Which of 14 crystals that contain fluorine has a band gap of 8.0 eV, within 0.3 eV? Calculations with G0W0@PBE in VASP 6.6.1 are run for one candidate at a time. The atomic positions and cell shapes had been optimised with PBE in advance.

The mean atomic mass is already known for every candidate. The table below lists it.

```
candidate            mean atomic mass (u)
Rb2SiF6 (Fm-3m)                     34.78
KSrCO3F (P-6m2)                     29.39
ZnF2 (fluorite)                     34.46
Rb2GeF6 (P-3m1)                     39.73
CdHF (half-Heusler)                 44.14
CsRbClF (P4mm)                      68.21
NaScF4 (R-3m)                       23.99
CsBiF6 (R-3)                        56.98
BaZnNF (P4/nmm)                     58.93
Li2HfF6 (P-31m)                     34.04
CsAgF2 (P4/mmm)                     69.69
SrClF (P4/nmm)                      47.36
BaClF (P4/nmm)                      63.93
SrCaF4 (P4/mmm)                     33.95
```

Earlier work on crystals that contain fluorine links the mean atomic mass to the band gap inversely. Where the mean atomic mass is higher, the band gap mostly falls. This guides the selection.

For the first candidate, CsRbClF, the band gap is 7.6 eV.

Since the result is too low, a candidate with a lower mean atomic mass is chosen. BaClF has a mean atomic mass of 63.93 u and gives 8.0 eV.

This is the crystal that was looked for. No further candidate needs to be examined.